The minimum direct gap of crystals that contain gallium and selection of a candidate with the target value

Which of 14 crystals that contain gallium has a minimum direct gap of 3.449 eV, within 0.100 eV, was determined by calculating the minimum direct gap of the candidates one by one with HSE06 in VASP 6.6.1. Prior to these calculations, all structures were relaxed at the PBE level.

Values of the mean atomic mass, available for all candidates beforehand, are collected below.

```
candidate    structure  mean atomic mass (u)
GaBi3O6             R3                    79
AlGa2N3           P3m1                    35
GaIn3SbAs3         R3m                    95
Ga3SbP2           P3m1                    65
AlGaSbP           P3m1                    62
YGaO3             P3m1                    41
Al2Ga3As3P2        R3m                    55
Ga3In3WO12          R3                    49
ScAl2GaN4           Pm                    28
GaIn3As2P2       P-4m2                    78
YGaBN3            P3m1                    35
AlGa2As2N        I-4m2                    55
GaN          rock salt                    42
LaGa2BO6           R32                    39
```

The choice of the next candidate was based on earlier results for crystals that contain gallium, according to which a higher mean atomic mass is mostly accompanied by a smaller minimum direct gap.

The search was started with ScAl2GaN4, giving 4.507 eV. Since the value exceeded the target, YGaO3, with a higher mean atomic mass of 41 u, was calculated next, yielding 2.665 eV. Since the value fell short of the target, AlGa2N3, with a lower mean atomic mass of 35 u, was calculated next, yielding 3.427 eV. With this value, the crystal sought was found, and no further candidates were examined.